This experiment searches 13 crystals that contain chlorine for a density of 2.40 g/cm³, allowing 0.08 g/cm³ either way. Each candidate is calculated separately with PET-MAD-S 1.6, using UPET 0.3.1. The mean atomic mass of each candidate is already known and is listed below.

| candidate | mean atomic mass (u) |
|---|---|
| Cs4SnPbCl12 (P4/mmm) | 71.3 |
| K2PtCl4 (P4/mmm) | 59.3 |
| Na2AlTlCl6 (P4/mmm) | 49.0 |
| LiInAsCl (P-6m2) | 58.0 |
| CsRbTlBiCl6 (F-43m) | 84.4 |
| TlCl (CsCl type) | 119.9 |
| CsRbSCl6 (P4/nmm) | 51.5 |
| CsPbCl3 (I4/mcm) | 89.3 |
| Al7CCl12 (R-3) | 31.3 |
| CsCaCl3 (cubic perovskite) | 55.9 |
| CsHgCl3 (cubic perovskite) | 88.0 |
| BaSrLi2Cl6 (P4/mmm) | 45.2 |
| Cs2BrCl (P4/mmm) | 95.3 |

For crystals that contain chlorine, earlier results suggest that the mean atomic mass and the density mostly rise together. Candidates with a higher mean atomic mass are therefore expected to have a higher density.

1. We start with CsRbSCl6. Its density comes out as 2.96 g/cm³.
2. The value is too high, so the search turns to a lower mean atomic mass: BaSrLi2Cl6, at 45.2 u, gives 3.36 g/cm³.
3. The result for BaSrLi2Cl6 moved away from the target, against the rule of thumb, so the mean atomic mass is not all that counts. The search continues. Since the value is too high, the next crystal should have a lower mean atomic mass. The choice is Al7CCl12, at 31.3 u, and it yields 2.44 g/cm³.

This value satisfies the tolerance, and the search among the crystals stops with this one.